Finding the share of Ti replaced by Hf that gives ZrTi3O8 (C2/m) a target density

Here I determine, with PBE calculations in VASP 6.6.1, the share of Ti replaced by Hf at which ZrTi3O8 (C2/m) has a density of 7.01 g/cm³ within 0.20 g/cm³. Runs were possible only at 0, 33.3, 66.7 and 100 %, so the answer is limited to these settings.

I start at 33.3 %, which gives 5.81 g/cm³. That is too low, and from one run I cannot tell which way to go, so I make a second run at 0 %. It gives 4.46 g/cm³. Drawing a straight line through the last two results, I expect the target at about 63 %. At 66.7 %, the nearest setting, I get 7.03 g/cm³. This result is within the tolerance, which ends the search after three runs.